# The shear strain between [110] and [001] at which Cu3Au (Cu3Au type) reaches a target Fermi velocity

The question is which shear strain between [110] and [001] gives Cu3Au (Cu3Au type) a Fermi velocity of 8.705 ×10⁵ m/s, within 0.006 ×10⁵ m/s. It is answered by calculations with PBE, carried out in SIESTA. Calculations are available only at the following settings: 0, +0.75, +1.5 and +2.25 %.

At +0.75 %, the first run yields 8.670 ×10⁵ m/s.

Too low so far. To find out which way to move, a second run is made at +1.5 %, and it yields 8.708 ×10⁵ m/s. This value is acceptable, being within the tolerance, and the search concludes with two runs in all.